# Finding the biaxial strain in the (0001) plane at which WS2 (P6_3/mmc) has the desired mean nearest-neighbour distance

At what biaxial strain in the (0001) plane does the mean nearest-neighbour distance of WS2 (P6_3/mmc) reach 2.450 Å, within 0.002 Å? This is determined by calculations with GFN1-xTB in tblite. Only the settings 0, +1.5, +3 and +4.5 % are available for runs.

Starting at 0 %, the result is 2.417 Å.
It is known that stretching a crystal usually moves its atoms apart. With the current value too low, this points to +1.5 % as the next setting, which gives 2.427 Å.
Drawing a straight line through the last two results places the target at about +4.9 %. The run is made at +4.5 %, the nearest setting, and gives 2.451 Å.
This value meets the tolerance, and no further runs are needed.

A summary of the runs, in the sequence in which they were made, is given below.

| strain (%) | mean nearest-neighbour distance (Å) |
|---|---|
| 0 | 2.417 |
| 1.5 | 2.427 |
| 4.5 | 2.451 |